The question is at which biaxial strain in the (0001) plane the volume per atom of GaInS2 (P-6m2) reaches 24.831 Å³, within 0.070 Å³. I answered it with PBE+D3(BJ) calculations in GPAW 26.7.0. Only 0, +1.5, +3 and +4.5 % are available as settings for the runs.

Starting at 0 %, the result is 23.876 Å³. So far the value is too low. The next setting follows from the fact that stretching a crystal usually gives it more volume, which points to +3 %. Its result is 24.836 Å³. This is close enough to 24.831 Å³, and the search ends after two runs. An interpolation between the runs puts the exact value of 24.831 Å³ at roughly +2.98 %.